For S (P3_121), the band gap should reach 1.862 eV, within 0.007 eV. The biaxial strain in the (0001) plane needed is found with PBE+D3(BJ) in Quantum ESPRESSO. Calculations are available only at 0, +0.75, +1.5 and +2.25 %.

At +2.25 %, the first run gives 1.910 eV.

At the first setting, which lies at one end of those available, the value is too high. It follows that the next candidate is +1.5 %. This run gives 1.862 eV.

The target is reached at +1.5 %, where the value is 1.862 eV.